The target is a volume per atom of 10.82 Å³ for TaNbN2 (Imm2), with an accepted deviation of 0.01 Å³. The required strain along [001] under uniaxial stress is found from a series of AM05 calculations in VASP 6.6.1. Only the settings 0, +1, +2 and +3 % are available for runs.

Starting at 0 %, the first result is 10.69 Å³. The value obtained so far is too low. Since stretching a crystal usually gives it more volume, the next run is made with +1 %, which gives 10.75 Å³. The last two runs are joined by a straight line, which meets the target at roughly +2.2 %. A run at +2 %, the nearest available setting, yields 10.82 Å³. This is within the tolerance around the target of 10.82 Å³, and the search is ended after three runs.

A complete record of the runs is given in the following table, ordered as they were performed.

| strain (%) | volume per atom (Å³) |
|---|---|
| 0 | 10.69 |
| 1 | 10.75 |
| 2 | 10.82 |